# Search over biaxial strain in the (0001) plane for a specified density of Al2SeS (P-6m2)

The question is at which biaxial strain in the (0001) plane the density of Al2SeS (P-6m2) reaches 3.06 g/cm³, within 0.01 g/cm³. Calculations with PBE+D3(BJ) in VASP are used to answer it. No settings other than -2.25, -1.5, -0.75 and 0 % could be computed in this series.

The initial run at 0 % returned 2.99 g/cm³. It is known that stretching a crystal usually lowers its density. As the present value is too low, the search moved to −1.5 %, which gave 3.05 g/cm³. The result agrees with the target of 3.06 g/cm³ within the tolerance, so no further runs are needed. The search took two runs.